# Screening crystals that contain oxygen for a target Young's modulus

Task: find which of 15 crystals that contain oxygen has a Young's modulus of 285.7 GPa, within 6.0 GPa. The Young's modulus is calculated for one candidate at a time with MACE-MPA-0 in MACE. Earlier calculations give the volume per atom of each candidate:

```
candidate           structure  volume per atom (Å³)
ScAgO3       cubic perovskite                 12.86
RbYTeO                   Pmm2                 34.20
BaSr2CaSb2O              I4mm                 31.38
LiAgO                  P4/mmm                 12.34
Mg3SeO6                   R-3                 10.63
Li4TaNb3O12                R3                 11.07
SnSiO4                   Pmmm                 10.43
ScAlCu2O4               P-6m2                 11.71
CaSn2PbO6              P4/mmm                 13.66
HfNbO4                 Pmn2_1                 20.55
CdCo7O8                  P3m1                 12.88
YAl3O6                     Pm                 11.33
LuGaAg2O4                  P1                 14.13
AlAu2BiO4               P-3m1                 14.63
CdSnH2O4                   Pm                 10.60
```

Among crystals that contain oxygen, earlier results show that a larger volume per atom mostly goes with a lower Young's modulus. This guides the choice of candidates.

First, HfNbO4 is calculated. Its Young's modulus is 44.7 GPa. Since the value is too low, the next candidate is SnSiO4, whose volume per atom is smaller (10.43 Å³). Result: 286.6 GPa. This is the crystal being looked for. The search ends after two runs.